**How to set the biaxial strain in the (001) plane so that KLaC2O6 (Cm) reaches a chosen volume per atom**

At what biaxial strain in the (001) plane does KLaC2O6 (Cm) reach a volume per atom of 13.2 Å³, to within 0.1 Å³? Calculations with PBEsol in VASP can settle this. You can't pick an arbitrary value here. Runs are possible only at -1.5, 0, +1.5 and +3 %.

Starting at 0 %, the run gives 13.4 Å³. The value so far is too high. Since stretching a crystal usually gives it more volume, the next setting to try is -1.5 %, and that gives 13.2 Å³. That is within the tolerance, so the search stops here.